**Finding the pressure that gives HfTiS4 (P-4m2) a desired volume per atom**

We want to find the pressure at which HfTiS4 (P-4m2) has a volume per atom of 17.284 Å³, to within 0.090 Å³, using PBE calculations in the unnamed plane-wave code. Calculations are available only at the following settings: 0, 4, 8, 12 and 16 GPa.

Starting at 0 GPa, the result is 19.483 Å³.
With the result too high, we can rely on a simple physical fact: pressure lowers the volume per atom. The setting that this suggests next is 4 GPa, and it gives 18.701 Å³.
A straight line through the last two runs reaches the target at about 11.2 GPa. The nearest available setting is 12 GPa, which gives 17.542 Å³.
We are closer but not there yet, so the next run goes further, to 16 GPa. It yields 17.081 Å³.
The two neighbouring settings 12 GPa and 16 GPa bracket the target of 17.284 Å³, and neither comes within the tolerance. The nearer result belongs to 16 GPa and equals 17.081 Å³. Drawing a straight line between the two results suggests that the target would be reached at about 14.2 GPa.